We want a crystal among 14 crystals of three elements whose longitudinal speed of sound is 5.7 km/s to within 0.1 km/s. Each candidate is calculated separately with PBE in GPAW 26.7.0.

The candidates and their known mean atomic masses:

| candidate | structure | mean atomic mass (u) |
|---|---|---|
| Cd2TeSe | P3m1 | 108 |
| AlInS3 | R-3 | 48 |
| YCuS2 | I-42d | 54 |
| GaAlSb2 | P-4m2 | 85 |
| ZrSiTe | P4/nmm | 82 |
| Ge2TeSe | R-3m | 88 |
| ZnGeP2 | I-42d | 50 |
| NiPdBi2 | P-3m1 | 146 |
| Al2SbAs | R3m | 63 |
| MgSnN2 | P-4m2 | 43 |
| BaCd2Sb2 | P-3m1 | 121 |
| Cr2CdSe4 | spinel | 76 |
| Li3SbS4 | P-43m | 34 |
| Y2MgB6 | R-3m | 30 |

The choice follows a trend from earlier results for crystals of three elements: where the mean atomic mass is higher, the longitudinal speed of sound is mostly lower.

For Ge2TeSe, the first candidate, the calculated longitudinal speed of sound is 4.3 km/s. This is too low, so the next candidate has a lower mean atomic mass: Al2SbAs, at 63 u. It gives 5.1 km/s. The last two results, joined by a straight line, point to a mean atomic mass of roughly 44 u. Among those left, MgSnN2 is closest at 43 u, and its result is 6.4 km/s. Drawing a straight line through the last two points gives a mean atomic mass of about 54 u for the target. YCuS2, with 54 u, is the nearest remaining candidate and gives 4.3 km/s. A straight line through the two latest results reaches the target at a mean atomic mass near 47 u. AlInS3 has the closest mean atomic mass of the remaining crystals, 48 u, and yields 5.7 km/s. This crystal is the one that was looked for, so the search ends after five runs.